The question is at which shear strain between [11-20] and [0001] the mean nearest-neighbour distance of Li (R-3m) reaches 3.005 Å, within 0.002 Å. I answered it with PET-OMat-S calculations in UPET. At the moment the only settings I can compute are 0, +1.12, +2.25 and +3.38 %.

Starting at 0 %, I got 3.046 Å. Since the first run already used a setting at the end of the range, there was nowhere to go but back. Its value had been too high. I moved to +2.25 %. That run gives 3.016 Å. From the last two runs, a linear estimate gives about +3.1 %. The closest available choice is +3.38 %. The result there is 3.004 Å. That is within the tolerance, so the search stops here.

Below are all the runs I just described, in the order they were made.

<table>
<tr><th>strain (%)</th><th>mean nearest-neighbour distance (Å)</th></tr>
<tr><td>0</td><td>3.046</td></tr>
<tr><td>2.25</td><td>3.016</td></tr>
<tr><td>3.38</td><td>3.004</td></tr>
</table>